## Searching crystals that contain aluminium for a crystal of given band gap

The task is to find which of 10 crystals that contain aluminium reaches a band gap of 3.2 eV ±0.1 eV. Candidates are run one by one with revPBE+D3(BJ) in VASP 6.6.1. All structures had been relaxed with PBE before these runs.

The mean atomic mass is already known for each candidate:

```
candidate    structure  mean atomic mass (u)
GaAlAs2            R3m                 61.64
NaLiAl2O4           Pc                 18.49
CaAl2Ge2         P-3m1                 47.86
AlBAs2             R3m                 46.91
AlInAs2            R3m                 72.91
AlGaCu2O4        P-3m1                 35.97
AlP        zinc blende                 28.98
AlCuTe2          I-42d                 86.43
Al2GaSb3          P3m1                 81.49
Al5Cu3              Pm                 40.69
```

Among crystals that contain aluminium, those with a higher mean atomic mass have mostly had a smaller band gap in earlier results. That guides which candidate to try.

First up: NaLiAl2O4, giving 4.2 eV.

Above the target. A higher mean atomic mass is tried with AlGaCu2O4 (35.97 u), which gives 1.2 eV.

A straight line through the last two results puts the target at a mean atomic mass of about 24.32 u. Closest among those left is AlP (28.98 u), which gives 1.7 eV.

Short answer: no hit. If the results so far and the search rule hold, the wanted crystal should have its mean atomic mass between 18.49 u and 28.98 u, and the untried candidates all lie outside that range. Closest result: NaLiAl2O4 with 4.2 eV.